**Determination of the biaxial strain in the (0001) plane at which WN (WC type) attains a specified volume per atom**

For WN (WC type), the biaxial strain in the (0001) plane is to be found at which the volume per atom equals 10.26 Å³ within 0.02 Å³. Runs are made with PBEsol in GPAW 26.7.0. Runs are limited to the following settings: -1.6, -0.8, 0, +0.8 and +1.6 %.

The first run, at 0 %, gives 10.06 Å³. A value that is too low has been obtained up to this point. Given that stretching a crystal usually gives it more volume, the next run is made at +0.8 %. The result is 10.15 Å³. A linear estimate from the last two results places the target near +1.78 %. The closest setting available is +1.6 %, which yields 10.25 Å³. The target of 10.26 Å³ is thus reached within the tolerance, and the search ends here.